### Setting the minimum direct gap of SnO2 (P4_2/mnm) by varying the biaxial strain in the (001) plane

At which biaxial strain in the (001) plane does the minimum direct gap of SnO2 (P4_2/mnm) reach 1.788 eV, within 0.020 eV? Calculations with LAK in VASP answer this. Runs can only be done at 0, +1.2, +2.4 and +3.6 %. Nothing in between is available.

At +3.6 %, the first calculation yields 1.578 eV. Run 1 was at an end of the available range. The value was too low. The search continues on the one remaining side. Setting +2.4 % gives 1.681 eV. A straight line through the two latest runs crosses the target at about +1.2 %. The run at +1.2 %, nearest to this, gives 1.798 eV. The target of 1.788 eV is met within the tolerance, and the search finishes after three runs.